The target here is a film height of 3.035 Å for VReS4 (single layer), accepted within 0.004 Å. Runs at different values of the biaxial strain in its plane are calculated with PBEsol in GPAW until one meets it. Calculations are possible at -2, -1, 0, +1 and +2 %. Settings in between these values are not covered.

The starting point is 0 %, and the result there is 3.055 Å. That is higher than needed. To find out which way to go, a second run is made at −1 %, with the result 3.078 Å. A linear estimate from the last two results places the target near +0.9 %. The next run is therefore at +1 %, the closest setting available, and it gives 3.034 Å. That is close enough to the target of 3.035 Å, and the search stops after three runs.